# Finding the pressure at which Sb4N3F3 (C2/m) attains a chosen lattice parameter a

I sought the pressure at which the lattice parameter a of Sb4N3F3 (C2/m) reaches 11.9949 Å within 0.0500 Å, using LDA calculations in CP2K 2026.2. Calculations can be carried out only at the following settings: 0, 3, 6 and 12 GPa.

My first run used 12 GPa and gave a value of 11.3498 Å. The value obtained so far was too low. Since pressure usually shortens the lattice parameters, I chose 6 GPa as the next setting, which gave 11.7348 Å. From a linear estimate through the last two points, the target should lie at roughly 1.9 GPa. I chose 3 GPa as the nearest available setting, which gave 11.9943 Å. The result agrees with the target within the tolerance, and the search was complete after three runs.

Below, each of the runs described above appears in the order in which I performed it.

```
pressure (GPa)    a (Å)
12              11.3498
6               11.7348
3               11.9943
```